Using SIESTA with PW91, we search for the strain along [001] under uniaxial stress at which ZrHfTi2O8 (C222) has a band gap of 2.17 eV, to within 0.01 eV. The geometries used here come from an earlier relaxation with PBEsol. Runs can be done at 0, +1.2, +2.4 and +3.6 %, but not at any setting in between or beyond.

Our starting point is +3.6 %, which gives 2.13 eV. The value from the first run, taken at one end of the settings, is too low. Settings on one side are all that is left to try. Next comes +1.2 %, giving 2.20 eV.

From a straight line through the two latest results, the target should be reached at about +2.2 %. Running at +2.4 %, the nearest option, gives 2.17 eV. That meets the target of 2.17 eV. The search is complete after three runs.